**Which share of Te replaced by S brings the lattice parameter a of Hf3Te2 (I4/mmm) to a set value?**

You vary the share of Te replaced by S for Hf3Te2 (I4/mmm) until its lattice parameter a comes to 3.697 Å within 0.004 Å. The calculations run in the unnamed plane-wave code with rVV10. For this task, you pick your runs from 0, 5.56, 10 and 25 % and from nothing else.

You start at 0 % and obtain 3.724 Å. The first value is too high, and the setting behind it already lies at the edge of the range. The remaining candidates all lie on one side, and 5.56 % comes next. It yields 3.707 Å.

The last two runs, joined by a straight line, suggest about 8.8 %. The closest available choice is 10 %, and it yields 3.697 Å. The value is within the tolerance, and the search ends after three runs.